This search covers 12 crystals of space group P-3m1. The goal is a bulk modulus of 137 GPa within 7 GPa, and we calculate candidates one at a time using PET-OMAD-S in UPET. Below is the volume per atom of each candidate, as found in earlier calculations.

```
candidate   volume per atom (Å³)
ScAl2Ni3                    12.9
Si3C                        14.5
TaNb2P3                     15.9
Pd3Si2                      14.8
ZrCu2N2                     10.8
BaAl2C2                     15.1
Cu2Ir                       12.5
BeAl2Rh3                    12.3
HfTa5C6                     11.1
HfTaC2                      12.1
LiCu2AgTe2                  18.8
Cd2SnS3                     21.0
```

For crystals of space group P-3m1, earlier calculations suggest that the volume per atom and the bulk modulus tend to move in opposite directions: a larger volume per atom mostly means a lower bulk modulus. That guides which candidate to try. The search begins with BaAl2C2. Its bulk modulus is 104 GPa. Below the target. ScAl2Ni3 has a smaller volume per atom, 12.9 Å³, and gives 140 GPa. This crystal meets the requirement, which finishes the search after two runs.